Finding the strain along [001] under uniaxial stress that gives Si3GeSn2 (Imm2) a chosen uniaxial stress

At which strain along [001] under uniaxial stress does the uniaxial stress of Si3GeSn2 (Imm2) come to -0.96 GPa, within 0.09 GPa? We answer this with PET-OMAD-S calculations in UPET 0.3.1. We can run the calculation at -1.6, -0.8, +0.8 and +1.6 %, and at no other setting.

The first run is at +1.6 %. It gives 0.86 GPa. The value so far is too high. We know that more stretching needs more tensile stress. The next setting is therefore +0.8 %. It gives 0.40 GPa. A straight line through the last two runs reaches the target at about -1.57 %. The nearest available setting is -1.6 %. It gives -0.93 GPa. This is within the tolerance. The search ends.